I search 15 crystals that contain titanium for a formation energy of -2.6573 eV/atom, within 0.1000 eV/atom. Each candidate gets its own MACE-MPA-0 calculation in MACE 0.3.16.

Here is the mean nearest-neighbour distance for each candidate, as known from earlier calculations.

```
candidate              mean nearest-neighbour distance (Å)
TiNbB2 (Amm2)                                         2.12
TiTaSi (half-Heusler)                                 2.61
SrSc2TiO6 (R32)                                       1.98
Ti2CrN3 (P-3m1)                                       2.08
TiAlAg2 (P4/mmm)                                      2.80
HfTiPb2O6 (R3m)                                       2.07
TiFeP (half-Heusler)                                  2.37
LuScTi2O6 (P-3m1)                                     2.04
TiSi2O6 (I4/mmm)                                      1.98
TiCrSiN (R3m)                                         2.15
TiSnO4 (I4_1md)                                       1.98
TiTaB2 (R-3m)                                         2.27
Mg2ZrTiO6 (P4/mmm)                                    2.12
Ba2HfTiO6 (Fm-3m)                                     2.20
Ti4Al2CN (P-3m1)                                      2.28
```

The choice follows a trend from earlier results for crystals that contain titanium: a larger mean nearest-neighbour distance mostly comes with a higher formation energy.

First comes TiTaB2. Its formation energy is -0.5339 eV/atom. The value is too high. Next is SrSc2TiO6, with a smaller mean nearest-neighbour distance of 1.98 Å, and it gives -3.2201 eV/atom. A linear estimate places the target at a mean nearest-neighbour distance near 2.04 Å. Among the remaining crystals, LuScTi2O6 with 2.04 Å is closest. It gives -3.3491 eV/atom. Against the rule of thumb, LuScTi2O6 takes me further from the target. Clearly more than the mean nearest-neighbour distance matters. Since the result lies below the target, I pick TiCrSiN, whose mean nearest-neighbour distance is larger at 2.15 Å. It gives -0.7214 eV/atom. From the last two results, a straight line gives about 2.07 Å for the mean nearest-neighbour distance. I take HfTiPb2O6 (2.07 Å), the nearest candidate left, and get -2.5881 eV/atom. It falls within the tolerance, so this crystal is the one, found after five runs.